Ba3HfTi2O9 (Cmmm): the strain along [100] under uniaxial stress needed for a wanted mean nearest-neighbour distance

Question: what strain along [100] under uniaxial stress gives Ba3HfTi2O9 (Cmmm) a mean nearest-neighbour distance of 2.1821 Å, within 0.0006 Å? The runs below use MACE-MPA-0 as implemented in MACE. I can run calculations only at the following settings: -2, -1, 0, +1 and +2 %.

I start at 0 % and obtain 2.1780 Å. So far the result is too low. Because stretching a crystal usually moves its atoms apart, the next run used +1 %. It gives 2.1805 Å. Fitting a straight line to the last two runs, I expect the target near +1.6 %. The run at +2 %, the nearest option, gives 2.1823 Å. It matches the target of 2.1821 Å within the tolerance. Search complete.

Table of runs, in order of execution:

| strain (%) | mean nearest-neighbour distance (Å) |
|---|---|
| 0 | 2.1780 |
| 1 | 2.1805 |
| 2 | 2.1823 |